## Picking a crystal from the crystals of space group Pmn2_1 by its net spin moment per atom

Using PBEsol in the unnamed code, I compute the net spin moment per atom of one candidate after another among 10 crystals of space group Pmn2_1 until one is at 0.45 μB to within 0.02 μB. The density of states near the Fermi level for every candidate is known from previous runs. Here they are:

```
candidate,DOS within 0.2 eV of the Fermi level (states/eV per atom)
MnFeB2,0.54
MnCoTeC,0.56
NbMnGa2,0.58
MnCoSeC,0.47
FeRuCS,0.69
FeSbTeC,0.66
FeCoB2,0.63
ScVSn2,0.70
FeIrTeC,0.59
MnFeP2,0.62
```

From what I have seen before for crystals of space group Pmn2_1, the net spin moment per atom tends to fall as the density of states near the Fermi level rises. I pick candidates on that basis.

For FeRuCS, the first candidate, the result is 0.16 μB. That is too low, so next is a crystal with a lower density of states near the Fermi level: MnFeP2, at 0.62 states/eV per atom. It gives 0.22 μB. Too low. I moved to MnCoTeC, whose density of states near the Fermi level is lower (0.56 states/eV per atom), and got 0.56 μB. The last two results point, along a straight line, to a density of states near the Fermi level near 0.58 states/eV per atom. I ran NbMnGa2, whose density of states near the Fermi level is 0.58 states/eV per atom, and got 0.45 μB. Good enough: this crystal meets the target, and it took four runs.